# Searching crystals of two elements for a chosen band gap

Among 8 crystals of two elements, we look for a band gap of 1.9 eV, within 0.1 eV. Calculations with PBEsol in Elk handle one candidate at a time. The crystal structures were relaxed beforehand with HSE06. The following table lists the known mean atomic mass of each candidate:

| candidate | mean atomic mass (u) |
|---|---|
| GaN (wurtzite) | 41.87 |
| CdS (wurtzite) | 72.23 |
| CdSe (wurtzite) | 95.69 |
| TiO2 (I4_1/amd) | 26.62 |
| CdTe (wurtzite) | 120.00 |
| SnO2 (rutile) | 50.24 |
| GaAs (wurtzite) | 72.32 |
| SiGe (P6_3mc) | 50.36 |

Earlier results for crystals of two elements show a pattern. Those with a higher mean atomic mass mostly have a smaller band gap. That helps steer the search.

First up is CdTe, with a result of 0.6 eV.

The result falls short. We turn to a crystal with a lower mean atomic mass: SiGe, at 50.36 u. Its result is 0.4 eV.

The guide misleads here. The result for SiGe moved away from the target, showing that the mean atomic mass is not everything. We keep going. Since the value falls short of the target, the next candidate has a lower mean atomic mass. This is TiO2 (26.62 u), which yields 2.1 eV.

This is above the target. A candidate with a higher mean atomic mass should help, and GaN has one, at 41.87 u. Its result is 1.9 eV.

That makes this crystal the answer. It took four runs to find it.